SevenNet-0 calculations in SevenNet are used to find the biaxial strain in the (001) plane that gives NiSi3P4 (I-42m) a volume per atom of 17.586 Å³. A result within 0.010 Å³ counts as a match. The choice of setting is limited to -1, 0, +1 and +2 %.

The first run, at 0 %, gives 17.679 Å³. So far the result is too high. Since stretching a crystal usually gives it more volume, the search moves to −1 %. The value there is 17.585 Å³. The result of 17.585 Å³ at −1 % meets the target of 17.586 Å³. In total the search needed two runs.